### Which of the crystals that contain sulfur has the wanted maximum zone-centre phonon frequency without LO shift?

The goal here is to find, among 12 crystals that contain sulfur, a crystal with a maximum zone-centre phonon frequency without LO shift of 333 cm⁻¹, within 7 cm⁻¹. Each candidate is calculated separately with LDA in CP2K.

Earlier calculations give the volume per atom for every candidate, as shown in the following table.

| candidate | volume per atom (Å³) |
|---|---|
| In4Se3S (P3m1) | 27.6 |
| Bi2Sb2Te3S3 (R3m) | 27.7 |
| Ga2Cu2Se3S (C2) | 20.2 |
| SnPb2TeS2 (Immm) | 26.4 |
| InS (R3m) | 25.0 |
| GaInS2 (P-6m2) | 22.8 |
| Pb2SeS (P4/mmm) | 25.8 |
| MoSnS4 (P-6m2) | 18.8 |
| MgCd2SeS2 (P3m1) | 24.7 |
| In4TeSeS2 (P3m1) | 28.1 |
| CdSn3S4 (Pm-3m) | 22.1 |
| TiSnTeS3 (P3m1) | 21.8 |

In earlier results for crystals that contain sulfur, the volume per atom and the maximum zone-centre phonon frequency without LO shift mostly move in opposite directions, so a larger volume per atom points to a lower maximum zone-centre phonon frequency without LO shift. This guides the choice.

The first candidate is In4TeSeS2, with a maximum zone-centre phonon frequency without LO shift of 266 cm⁻¹. That is too low. Moving to a smaller volume per atom, we take Pb2SeS, whose volume per atom is 25.8 Å³. Its result is 110 cm⁻¹. For Pb2SeS, the value moved away from the target, contrary to the rule of thumb. This shows that the volume per atom does not decide everything, and we continue. Since the result is below the target, we look for a smaller volume per atom. MoSnS4, at 18.8 Å³, gives 433 cm⁻¹. That is too high. Moving to a larger volume per atom, we take CdSn3S4, whose volume per atom is 22.1 Å³. Its result is 171 cm⁻¹. The linear estimate from the last two results is a volume per atom of about 20.1 Å³. The closest remaining candidate is Ga2Cu2Se3S, with 20.2 Å³, and it yields 334 cm⁻¹. This result meets the tolerance, so this crystal is the one we wanted.